Using PBEsol in ABINIT 10.8.3, we searched for the share of Ga replaced by Al at which the density of Ga4AsP3 (Amm2) equalled 4.50 g/cm³ within 0.09 g/cm³. Calculations were limited to the settings 0, 25, 50, 75 and 100 %.

A first run was made at 25 %. It gave 4.02 g/cm³. The value was too low. Since one run could not tell us the direction, we tried 50 % next and obtained 3.58 g/cm³. The last step went the wrong way, so the next run was made on the other side, at 0 %. It gave 4.47 g/cm³. With the result inside the tolerance around the target of 4.50 g/cm³, the search finished after three runs.